We want to find the biaxial strain in the (111) plane at which the strain normal to the plane of FeSi (P2_13) reaches 0.53 %, within 0.10 %. We answer this with calculations using r2SCAN in GPAW 26.7.0. Only the following settings are possible for the runs: -2, -1, +1 and +2 %.

The first run is at +2 %. It gives −1.00 %.

It is known that a crystal that is stretched in a plane usually gets thinner across it. The current value is too low, so the next setting was −1 %. This run gave 0.54 %. This is within the tolerance, and the search is finished.